Worked exercise: using PBE+D3(BJ) in VASP, determine the strain along [11-20] under uniaxial stress for which the uniaxial stress of Mg3ZnO4 (R-3m) equals 1.9 GPa to within 0.3 GPa. We are restricted to the settings -1, -0.5, +0.5 and +1 %, since runs are possible at these and at no others.

We begin at +0.5 % and obtain 1.4 GPa.

It is known that more stretching needs more tensile stress. With the present result too low, that points us towards +1 %, and the calculation there gives 2.7 GPa.

The neighbouring settings +0.5 % and +1 % give results on either side of the target of 1.9 GPa, and neither is within the tolerance. Of the two, +0.5 % comes closer, with 1.4 GPa. If the result varied linearly between them, the target would be reached at about +0.69 %.